The aim is to establish, by PBEsol calculations in GPAW with local orbitals, the pressure at which the density of states near the Fermi level of TaVSe5 (I4mm) equals 0.620 states/eV per atom to within 0.003 states/eV per atom. Only the settings 0, 2, 4 and 8 GPa are available for calculation.

A first calculation at 0 GPa yields 0.661 states/eV per atom.

Because the first setting was at the edge of the range and its value was too high, the remaining settings all lie in one direction. 4 GPa follows and returns 0.613 states/eV per atom.

The target lies between the results at 0 GPa and 4 GPa, so the next run was at 2 GPa, between them. It gives 0.630 states/eV per atom.

The target of 0.620 states/eV per atom falls between the results for the neighbouring settings 2 GPa and 4 GPa. Neither is within tolerance, so the search closes with no setting found. The best available is 4 GPa at 0.613 states/eV per atom, and a straight-line estimate puts the target near 3.2 GPa.